To find out at which share of Al replaced by Ga the formation energy of Al4SbAs3 (P-43m) equals -0.3266 eV/atom to within 0.0040 eV/atom, a series of PBEsol calculations was run in VASP. Only the settings 0, 25, 50, 75 and 100 % were available for the runs.

At 25 %, the first calculation gives -0.3015 eV/atom. The result is above the target, but with only one run it is not clear in which direction to change the setting, so I ran a second calculation at 0 %, giving -0.3263 eV/atom. This meets the target of -0.3266 eV/atom within the tolerance, which brought the search to an end.